Candidates are 8 crystals that contain germanium. Want shear modulus at 25.61 GPa, within 3.00 GPa. PET-OMAD-S in UPET, one at a time. Known from earlier runs: the volume per atom of each candidate. See the table.

| candidate | volume per atom (Å³) |
|---|---|
| Hf4SiGe3S4 (I-42m) | 16.729 |
| GeSn (wurtzite) | 28.498 |
| Si3Ge7C2 (Cm) | 17.922 |
| VW2Si4Ge2 (C2/m) | 13.618 |
| ZrGeO4 (I4_1/a) | 10.388 |
| Pt2SiGe (Pmc2_1) | 15.514 |
| Ge2SnPb (R3m) | 30.101 |
| Nb2Ge3C5 (R3m) | 12.841 |

For crystals that contain germanium, a larger volume per atom mostly goes with a lower shear modulus. That is from earlier results. We use it to pick the next candidate.

Pt2SiGe first. Result: 54.78 GPa. The value is too high. With a larger volume per atom of 16.729 Å³, Hf4SiGe3S4 is next and gives 76.42 GPa. Hf4SiGe3S4 does not follow the rule. Other factors besides volume per atom matter. Going on. Over target, so larger volume per atom next. Candidate Ge2SnPb, volume per atom 30.101 Å³. Result: 17.73 GPa. Linear estimate for volume per atom: 28.306 Å³. GeSn is closest among those left, with 28.498 Å³. Value 24.30 GPa. GeSn meets the target with 24.30 GPa. Done after four runs.